We are looking for a crystal with a density of 7.83 g/cm³, within 0.20 g/cm³, among 11 crystals of space group P-6m2. The density of each candidate is calculated with PBE in VASP, one by one. What we already know is the mean atomic mass of each crystal:

| candidate | mean atomic mass (u) |
|---|---|
| Na2NbZnO4 | 33.53 |
| Co5CuRu | 65.61 |
| TaV2N3 | 54.14 |
| CoCuAg2 | 84.55 |
| TaCo6W | 89.80 |
| CoBC | 27.25 |
| La2Be3AsP3 | 52.52 |
| Ag3I2Br | 109.55 |
| KZn4BiO3 | 61.96 |
| Na4IN | 38.81 |
| La2YAlO6 | 48.97 |

Among crystals of space group P-6m2, a higher mean atomic mass has mostly gone together with a higher density in earlier results. That helps decide which candidate to try. The first candidate is Co5CuRu, with a density of 9.45 g/cm³. The result is above the target, so we turn to a crystal with a lower mean atomic mass, namely La2Be3AsP3 (52.52 u), which gives 3.84 g/cm³. On a straight line through the last two results, the target falls at a mean atomic mass of about 61.83 u. So we try KZn4BiO3, the closest one left at 61.96 u, and get 5.30 g/cm³. Here the search runs out of options. The results and the rule behind the search agree that the mean atomic mass should lie between 61.96 u and 65.61 u, and no candidate we have not yet tried comes within those bounds. For comparison, Co5CuRu got closest, at 9.45 g/cm³.